The target was a density of 4.31 g/cm³, within 0.30 g/cm³, among 12 crystals of space group Pmc2_1. Each candidate was calculated separately with PBE in VASP 6.6.1.

The candidates and their known values of mean atomic mass were as follows.

| candidate | mean atomic mass (u) |
|---|---|
| Pt4Si3Ge | 117 |
| NiIrSi2 | 77 |
| SrPbS2O8 | 41 |
| BiSbTe3 | 143 |
| PtIrSi2 | 111 |
| PtIrGe2 | 133 |
| MgZnO2 | 30 |
| PdIrSi2 | 89 |
| GaPO4 | 27 |
| MgZnSe2 | 62 |
| InAlN2 | 42 |
| Ga2SbP | 73 |

Since earlier results for crystals of space group Pmc2_1 had mostly paired a higher mean atomic mass with a higher density, this relation was used to pick the next candidate.

The first candidate was SrPbS2O8, with a density of 4.93 g/cm³. The value lay above the target. MgZnO2, with a lower mean atomic mass of 30 u, was calculated next and gave 4.12 g/cm³. This was the crystal that had been looked for, and the search ended.